Tuning the lattice parameter c of HfW3Mo2N6 (P-3m1) by pressure

At which pressure does HfW3Mo2N6 (P-3m1) have a lattice parameter c of 17.13 Å, within 0.01 Å? We answer this question with PBEsol calculations in GPAW. Only the settings 0, 4, 8 and 16 GPa are open to us for calculations.

We start at 16 GPa and obtain 17.05 Å. So far the result is too low. We know that pressure usually shortens the lattice parameters. This points to 8 GPa, which yields 17.13 Å. Since the value is within the tolerance, the search ends.